The minimum direct gap of 12 crystals that contain lead is calculated one by one with PW91 in FLEUR until one comes to 2.1 eV within 0.1 eV. All crystal structures are those relaxed with r2SCAN before the present runs.

Each candidate with its known mean atomic mass:

```
candidate          structure  mean atomic mass (u)
HfPbSO2               P4/mmm                 89.95
Pb3SeS2               I4/mmm                127.45
MgPbTeSe                P3m1                109.52
SnPbO3      cubic perovskite                 74.78
ZrTiPb2O6              Fm-3m                 64.95
RbPbCl3     cubic perovskite                 79.80
ZrHfPb2O6                R3m                 78.01
CsPbBr3     cubic perovskite                115.96
PbClF                 P4/nmm                 87.22
Hf2Pb3O7              I4/mmm                 90.88
LaTiAlPbO6             F-43m                 51.70
PbZrO3      cubic perovskite                 69.28
```

Earlier results for crystals that contain lead show that those with a higher mean atomic mass mostly have a smaller minimum direct gap. This trend guides the choice of candidates, and it applies only to crystals that contain lead.

First candidate: Pb3SeS2, giving 0.4 eV.

The next candidate, RbPbCl3, has a lower mean atomic mass of 79.80 u and gives 2.1 eV.

This crystal is the one that was looked for. No further candidates are checked.